**Which of the crystals that contain arsenic has the wanted band gap**

Among 9 crystals that contain arsenic, one with a band gap of 1.630 eV, within 0.060 eV, is sought. Calculations with WC in Elk 10.4.9 are run one candidate at a time. These calculations start from structures relaxed with a different method, PBE.

The table below gives the mean atomic mass of each candidate, which is already known.

<table>
<tr><th>candidate</th><th>mean atomic mass (u)</th></tr>
<tr><td>Ga2AsP (P3m1)</td><td>61.3</td></tr>
<tr><td>Ga4As3P (P-43m)</td><td>66.8</td></tr>
<tr><td>In2SbAs (P-4m2)</td><td>106.6</td></tr>
<tr><td>Ge5As3 (P4/mmm)</td><td>73.5</td></tr>
<tr><td>In2AsP (P3m1)</td><td>83.9</td></tr>
<tr><td>Al2GaAs2P (P3m1)</td><td>50.8</td></tr>
<tr><td>Al2AsP (P3m1)</td><td>40.0</td></tr>
<tr><td>AlAs (zinc blende)</td><td>51.0</td></tr>
<tr><td>Ge5As3 (Pm-3m)</td><td>73.5</td></tr>
</table>

Earlier results for crystals that contain arsenic show a trend. Those with a higher mean atomic mass mostly have a smaller band gap. We use this to guide the choice.

First, Al2GaAs2P is calculated. The result is 1.143 eV. The value falls short of the target. Al2AsP, whose mean atomic mass is lower at 40.0 u, is calculated next. It gives 1.621 eV. The value fits the target within the tolerance. The search ends after two runs.